### Tuning the volume per atom of Sr2CaTi3O9 (P4/mmm) by pressure

Using UPET 0.3.1 with PET-MAD-S 1.6, runs at several values of the pressure are made until the volume per atom of Sr2CaTi3O9 (P4/mmm) is within 0.02 Å³ of 11.56 Å³. Runs are available only at the following settings: 0, 1.5, 3, 4.5 and 6 GPa.

Starting at 0 GPa, the calculation gives 11.75 Å³.
Going to 3 GPa is the natural next step, because the value is too high and pressure lowers the volume per atom. The run at 3 GPa gives 11.56 Å³.
This result is close enough to the target of 11.56 Å³, and the search stops after two runs.